Search among crystals that contain selenium for a given band gap

Target: a band gap of 1.48 eV, within 0.09 eV, among 11 crystals that contain selenium. Each candidate is calculated in turn with PBE in FLEUR MaX-R8.1. Relaxation of the structures was done earlier, with LDA, a different method. Listed below is the mean atomic mass of each candidate, known beforehand.

| candidate | structure | mean atomic mass (u) |
|---|---|---|
| Hg4SeS3 | P3m1 | 122 |
| Mg2SeS | R3m | 40 |
| Hg5Te3Se2 | R-3m | 154 |
| SnSe2 | Fd-3m | 92 |
| Zn6SeS5 | P3m1 | 53 |
| Zn2SeS | R3m | 60 |
| Bi2Se3 | Pnma | 131 |
| ZnSe | wurtzite | 72 |
| ZnCdSe2 | P-4m2 | 84 |
| K2Se | antifluorite | 52 |
| PbSe | rock salt | 143 |

Among crystals that contain selenium, a higher mean atomic mass has mostly gone with a smaller band gap in earlier results. The choice is guided by this.

The search starts with ZnCdSe2, for which a band gap of 0.97 eV is obtained.

Below target, so the next candidate has a lower mean atomic mass: Zn2SeS at 60 u, giving 1.67 eV.

From a straight line through the two latest results, a mean atomic mass of about 67 u is expected to meet the target. ZnSe, with 72 u, is nearest among the remaining ones. Result: 1.53 eV.

The target of 1.48 eV is met by this crystal. The search is complete after three runs.